The task is to find, among 12 crystals of two elements, one with a maximum zone-centre phonon frequency without LO shift of 1069.4 cm⁻¹ within 40.0 cm⁻¹. Each candidate is calculated in turn with PBE in Quantum ESPRESSO 7.5.

From earlier calculations, the candidates have the volumes per atom shown in the table.

```
candidate           volume per atom (Å³)
BaB6 (Pm-3m)                        11.1
GaSb (zinc blende)                  29.9
LiI (rock salt)                     27.3
ZnPt3 (Cu3Au type)                  15.2
LaBi (rock salt)                    36.9
ScAs (rock salt)                    20.6
BP (wurtzite)                       11.8
YB6 (Pm-3m)                          9.8
SiC (rock salt)                      8.3
CuI (wurtzite)                      27.9
RbO (Immm)                          23.2
Na3Bi (Fm-3m)                       28.5
```

Earlier results for crystals of two elements show that those with a larger volume per atom mostly have a lower maximum zone-centre phonon frequency without LO shift. This guides the choice of the next candidate.

1. Candidate one, GaSb, has a maximum zone-centre phonon frequency without LO shift of 210.1 cm⁻¹.
2. Too low. Next is BaB6, chosen for its smaller volume per atom of 11.1 Å³, and it gives 1095.4 cm⁻¹.

Match found. The search is complete after two runs.